Adjusting biaxial strain in the (001) plane to reach a target volume per atom in GaAlP2 (Cm)

Calculations at the PET-MAD-S 1.6 level in UPET 0.3.1 are used here to find at which biaxial strain in the (001) plane the volume per atom of GaAlP2 (Cm) equals 20.796 Å³, within 0.030 Å³. For now, the runs are limited to the settings -0.8, 0, +0.8 and +1.6 %.

Starting at +0.8 %, the calculation gives 20.601 Å³.

So far the result is too low. It is known that stretching a crystal usually gives it more volume. Following this, the search moves to +1.6 % and obtains 20.805 Å³.

With this result inside the tolerance, no further runs are needed.